For RbBiO3 (cubic perovskite), the strain along [110] under uniaxial stress is varied until the volume per atom comes to 16.12 Å³ within 0.01 Å³, with each run calculated by PET-OMat-S in UPET. The available settings are -2.4, -1.6, -0.8 and 0 %, and runs at settings in between are not possible.

Starting at -1.6 %, the calculation gives 16.19 Å³. Our value at this stage is too high, and stretching a crystal usually gives it more volume. The next setting is therefore -2.4 %, with a result of 16.12 Å³. This lies within the tolerance, so the search ends here.